Calculations with rVV10 in the unnamed plane-wave code were used to locate the biaxial strain in the (010) plane at which the mean nearest-neighbour distance of SnBr2F2 (Cmmm) came to 2.3016 Å, within 0.0030 Å. Only the settings -2.4, -1.2, 0, +1.2 and +2.4 % were available for the calculations.

We started at 0 % and obtained 2.2732 Å. The result was too low, so the next setting was taken on the side indicated by the relation that stretching a crystal usually moves its atoms apart. +2.4 % was then calculated, giving 2.3022 Å. The result was accordingly accepted as matching the target of 2.3016 Å, and the search was stopped.